Among 10 point defects in crystals that contain titanium, one was sought whose defect formation energy came to 9.3 eV, to within 0.2 eV. The candidates were calculated one by one with SevenNet-0, using SevenNet 0.13.0. Values of the outward shift of the neighbours, known for each candidate from earlier work, are given in the table below.

```
candidate   crystal structure                                                                                       defect  mean outward shift of neighbours (Å)
Ti4AlInN2               P-6m2                                                   Ti vacancy (site 1 of 2), cell of 31 atoms                                 0.079
TiSi2                    Fddd                                                                 Ti vacancy, cell of 35 atoms                                −0.039
Zr3HfTi2N6                 Cm                                    N vacancy (next to 2 Hf, 2 Ti and 2 Zr), cell of 35 atoms                                 0.021
ZrHfTi2W8                P3m1                             W-on-Ti antisite (next to 3 Ti, 12 W and 1 Zr), cell of 36 atoms                                −0.024
BaTiO3                   P4mm                                                   O vacancy (next to 2 Ti), cell of 29 atoms                                 0.112
TiSiC2                   P3m1  Ti-on-Si antisite (site 2 of 2), −1.5% biaxial strain in the (0001) plane, cell of 32 atoms                                 0.115
TiNb2MoN4                P2/m                                                          Nb-on-Ti antisite, cell of 32 atoms                                 0.053
BaTi2As2O              P4/mmm                                                                  O vacancy, cell of 23 atoms                                 0.084
SrTiO3       cubic perovskite                                                          Sr-on-Ti antisite, cell of 40 atoms                                 0.187
HfTi2TaSi8                 Pm                                                   Si vacancy (site 3 of 8), cell of 23 atoms                                 0.013
```

In choosing among the candidates, use was made of earlier results for point defects in crystals that contain titanium: those with a larger outward shift of the neighbours had mostly shown a higher defect formation energy. Starting with the Ti vacancy in Ti4AlInN2, the calculation gave 3.3 eV. As the value was below the target, the Sr-on-Ti antisite in SrTiO3 was calculated next, having a larger outward shift of the neighbours, 0.187 Å. It gave 9.3 eV. This crystal matched the target, and the search was complete after two runs.